One candidate at a time, PBE runs in CP2K look for a crystal among 11 films that contain nitrogen with an ionisation energy of 4.6 eV, within 0.1 eV. Structures come from an earlier relaxation with PBEsol. The band gap of every candidate is known from earlier calculations and listed below.

<table>
<tr><th>candidate</th><th>crystal structure</th><th>film</th><th>band gap (eV)</th></tr>
<tr><td>TiSiN2O(010)</td><td>Cc</td><td>11.6 Å</td><td>1.8</td></tr>
<tr><td>ScInN2(100)</td><td>C2/m</td><td>6.9 Å</td><td>1.4</td></tr>
<tr><td>GaN(10-10)</td><td>wurtzite</td><td>8.3 Å</td><td>1.7</td></tr>
<tr><td>TaNO(001)</td><td>C2/m</td><td>6.4 Å</td><td>2.0</td></tr>
<tr><td>ScAlGaN3(11-20)</td><td>P3m1</td><td>6.4 Å</td><td>1.9</td></tr>
<tr><td>Sc2Al3InN6(10-10)</td><td>P31m</td><td>4.9 Å</td><td>1.6</td></tr>
<tr><td>Sc3InN4(11-20)</td><td>R-3m</td><td>6.4 Å</td><td>1.0</td></tr>
<tr><td>AlGaIn2N4(11-20)</td><td>R3m</td><td>5.0 Å</td><td>0.5</td></tr>
<tr><td>ScAlN2(11-20)</td><td>–</td><td>8 Å, Al at the surface</td><td>0.7</td></tr>
<tr><td>Ge2N2O(010)</td><td>Cmc2_1</td><td>11.6 Å</td><td>2.0</td></tr>
<tr><td>Sr3GaN3(0001)</td><td>P6_3/m</td><td>5.4 Å</td><td>0.9</td></tr>
</table>

Earlier results for films that contain nitrogen show that a larger band gap mostly goes with a higher ionisation energy, which guides the choice. First up is TaNO(001), at 6.1 eV. The result is too high. Next comes ScInN2(100), whose band gap is smaller (1.4 eV). It gives 4.1 eV. Linear estimate: a band gap of about 1.5 eV. Nearest remaining candidate Sc2Al3InN6(10-10) (1.6 eV), result 4.3 eV. From the last two results, a straight line points to a band gap near 1.9 eV. ScAlGaN3(11-20) is nearest among those left, with 1.9 eV, and gives 4.6 eV. This is the crystal that was wanted, and the search ends.